Candidates from a set of 11 crystals of four elements are calculated one at a time with MACE-MPA-0 in MACE 0.3.16, until one shows a mean nearest-neighbour distance of 2.55 Å within 0.02 Å.

The table collects the mean atomic mass of the candidates, which we know before starting.

```
candidate,structure,mean atomic mass (u)
Ba2Na3LaO6,P4/mmm,48
YMn6Si4Ge2,P6/mmm,52
Sr2HfGeO6,Fm-3m,52
Mg2Co3Ni3C2,Pmmm,43
HfTi2CN2,Immm,52
Na2LiSbO4,P-6m2,30
Li2MoSnO6,R3,32
Sr2ZrTiO6,P4/mbm,41
Sr3Hf2TaO9,P4/mmm,63
TiMoCN,P4mm,42
NdCoAuSi3,P-6m2,81
```

We rely on earlier results for crystals of four elements, in which a higher mean atomic mass mostly accompanies a larger mean nearest-neighbour distance, to select among the candidates.

1. The first candidate, Li2MoSnO6, gives 1.97 Å.
2. Since the result is too low, the next candidate has a higher mean atomic mass. For NdCoAuSi3 (81 u), we obtain 2.56 Å.

The result identifies this crystal as the one sought.